The aim is to find which of 14 crystals that contain zinc has a formation energy of -1.3571 eV/atom, to within 0.0800 eV/atom. The formation energy is calculated for one candidate at a time with PBEsol in Quantum ESPRESSO. Previously calculated values of the mean nearest-neighbour distance are as follows for each candidate.

```
candidate          mean nearest-neighbour distance (Å)
ZnSiO3 (Amm2)                                    1.704
Zn5CdTe2S4 (Cm)                                  2.387
Hf2ZnPd (P4/mmm)                                 2.830
ZnCdTe2 (P-4m2)                                  2.685
Mn2ZnS4 (spinel)                                 2.287
ZnS (wurtzite)                                   2.317
ZnHg2Te3 (I-4m2)                                 2.735
ZnHg2PbTe4 (Pmm2)                                2.762
Ti2ZnNiO6 (R3)                                   1.901
Zn6Te2SeS3 (Pmm2)                                2.408
HfZnN2 (I4_1/amd)                                2.179
ZnO (rock salt)                                  2.134
ZnSiP2 (R3m)                                     2.244
Zn4S3O (P3m1)                                    2.182
```

The choice is guided by earlier results for crystals that contain zinc: in these, the formation energy is mostly higher where the mean nearest-neighbour distance is larger.

Starting with Ti2ZnNiO6, the result is -2.3051 eV/atom. This is too low, so a crystal with a larger mean nearest-neighbour distance is tried next: ZnS, whose mean nearest-neighbour distance is 2.317 Å. It gives -0.8224 eV/atom. On a linear estimate, the target corresponds to a mean nearest-neighbour distance near 2.167 Å. Among the remaining crystals HfZnN2 is closest, at 2.179 Å, and its result is -1.0590 eV/atom. Drawing a straight line through the two latest results gives a mean nearest-neighbour distance of about 2.005 Å. ZnO, with 2.134 Å, is the nearest of those remaining and gives -1.3614 eV/atom. With this result the crystal sought has been found, and the search ends.